### Matching a given mean nearest-neighbour distance among crystals that contain oxygen

This section searches 13 crystals that contain oxygen for one whose mean nearest-neighbour distance is 1.958 Å, within 0.010 Å. Each candidate is calculated separately with optB88-vdW in SIESTA 5.4.2. The following table gives the known mean atomic mass of every candidate.

```
candidate  structure  mean atomic mass (u)
AuO2            Fmmm                    76
LaAlO3          R-3c                    43
Y2CN2O2        P-3m1                    36
Mg2Cu3O5        Imm2                    32
LiScO2      P6_3/mmc                    21
ZrHfSn2O6       Pmm2                    60
ZnCdO2        P4/mmm                    52
SrZrAl2O6        R32                    33
Ba2ZrTiO6       P4mm                    51
Sb2O3           Pccn                    58
LiAlO2           R3m                    16
Li2MoGeO6        R-3                    28
MgTiO3          C2/c                    24
```

In selecting candidates, use was made of the observation that crystals that contain oxygen with a higher mean atomic mass mostly have a larger mean nearest-neighbour distance, according to earlier results.

1. Starting with LaAlO3, the calculated value is 2.043 Å.
2. The result lies above the target, so Mg2Cu3O5, whose mean atomic mass is lower at 32 u, is calculated next. It yields 1.963 Å.

Its value lies within the tolerance, and it is thus the crystal sought.